### Choosing the biaxial strain in the (001) plane that gives Si3GeSnPbN8 (Pm) a wanted volume per atom

The question is at which biaxial strain in the (001) plane the volume per atom of Si3GeSnPbN8 (Pm) reaches 12.557 Å³, within 0.030 Å³. Calculations with PBE in VASP answer it. The available settings are limited to -2, -1, 0, +1 and +2 %.

The first run is at +1 %. It gives 13.072 Å³. The last value was too high. It is known that stretching a crystal usually gives it more volume. We therefore try 0 %. With this setting the result is 12.906 Å³. Drawing a straight line through the last two results gives about -2.1 % for the target. The nearest setting available is -2 %. It yields 12.566 Å³. That meets the target of 12.557 Å³. No further runs are needed.